The minimum direct gap of films that contain nitrogen: a search for a given value

Which of 11 films that contain nitrogen has a minimum direct gap of 0.634 eV, within 0.100 eV, is examined here with PBEsol in the unnamed code, the minimum direct gap being calculated for one candidate at a time. The mean nearest-neighbour distance of each candidate, known from earlier calculations, is listed in the following table.

| candidate | crystal structure | film | mean nearest-neighbour distance (Å) |
|---|---|---|---|
| Sc4AlN5(100) | I4/m | 10.4 Å | 2.0865 |
| Sc5Al5In10Sb4N16(010) | – | 8 Å, Sb at the surface | 2.0581 |
| Al2GaIn3N6(010) | Cm | 5.0 Å | 1.9015 |
| MgCN2(11-20) | P6_3/mmc | 8.1 Å | 1.4493 |
| Cd3HgGe4N8(010) | – | 14 Å, Hg at the surface | 1.9283 |
| Si2N2O(010) | Cmc2_1 | 11.0 Å | 1.6533 |
| Al4PN3(11-20) | P3m1 | 6.5 Å | 1.8879 |
| YSc4InN6(110) | – | 9 Å, In at the surface | 2.2145 |
| Sc2AlInN4(11-20) | R-3m | 7.9 Å | 2.0778 |
| Al3GaB2N6(10-10) | – | 9 Å, B at the surface | 1.7023 |
| In3P2N(11-20) | P3m1 | 7.9 Å | 2.3144 |

For films that contain nitrogen, it is known from earlier results that the minimum direct gap is mostly smaller where the mean nearest-neighbour distance is larger. This relation served as a guide in the search.

Calculation of YSc4InN6(110) as the first candidate yields 0.412 eV. This result is too low, so a crystal with a smaller mean nearest-neighbour distance is taken next: Sc2AlInN4(11-20), with a mean nearest-neighbour distance of 2.0778 Å. It gives 0.757 eV. Linear estimation based on the previous two results points to a mean nearest-neighbour distance of about 2.1265 Å. Accordingly, Sc4AlN5(100), with 2.0865 Å, is calculated next, giving 0.733 eV. This crystal is therefore the one that was sought, and the search was concluded after three runs.